At which biaxial strain in the (0001) plane does the in-plane stress of SiGe15 (P3m1) reach 1.843 GPa, to within 0.400 GPa? Calculations with Tersoff in LAMMPS 22 Jul 2025 answer this. Runs are possible only at -2.4, -1.2, +1.2 and +2.4 %.

First run at +2.4 %: the result is 4.053 GPa. +1.2 % is tried next because the value so far is too high and more stretching needs more tensile stress. The result is 2.109 GPa. The result is within the tolerance. The search is complete after two runs.